# Search for a target Debye temperature among crystals of space group P-42_1m

Among 10 crystals of space group P-42_1m, we searched for one with a Debye temperature of 492 K to within 8 K. Each candidate was calculated in turn with MACE-MPA-0 as implemented in MACE.

The following table reports, for each candidate, the mean nearest-neighbour distance obtained in earlier calculations.

```
candidate   mean nearest-neighbour distance (Å)
TiTaO4                                     1.99
HfGeO4                                     1.94
Lu2Si3N4O3                                 1.79
MgBi2O6                                    2.12
TiSiO4                                     1.82
TiVO4                                      1.95
TaVO4                                      1.98
MgAs2O6                                    1.81
MgSb2O6                                    1.96
VSnO4                                      1.96
```

In earlier results for crystals of space group P-42_1m, crystals whose mean nearest-neighbour distance is larger mostly have a lower Debye temperature. We rely on this trend when selecting candidates.

We started with TiSiO4, which gave 947 K.

Since the value was above the target, we chose a crystal with a larger mean nearest-neighbour distance. The choice was TiTaO4, at 1.99 Å, which gave 488 K.

After two runs, TiTaO4 gave 488 K, which meets the target of 492 K.